Minimum direct gap of GaAlP2 (P-4m2) and the biaxial strain in the (001) plane required for a given value

Which biaxial strain in the (001) plane gives GaAlP2 (P-4m2) a minimum direct gap of 1.63 eV, to a tolerance of 0.01 eV? Runs with PBEsol in Elk settle the question. All structures used here had first been relaxed with PBE. Only the settings -1, 0, +1 and +2 % may be used for the runs.

A first run at 0 % gives 1.59 eV.

Since the result is too low and its trend with the setting is not yet known, a further run follows at -1 %, with 1.62 eV.

This falls within the tolerance of the target, so the search ends.